Here is our question. At which shear strain between [110] and [001] does the minimum direct gap of MgS (rock salt) reach 3.460 eV, within 0.010 eV? We answer it with PBEsol calculations in VASP 6.6.1. Keep in mind that only a few settings are available. They are 0, +1.5, +3 and +4.5 %.

The first run is at 0 %. It gives 3.707 eV. The first run sat at one end of the range of settings, and its result came out too high. That leaves settings on one side only. The next run, at +1.5 %, gives 3.633 eV. The last two runs define a straight line. That line hits the target near +5.0 %. We run at +4.5 %, the nearest setting, and obtain 3.466 eV. This value lies within the tolerance. The search ends after three runs.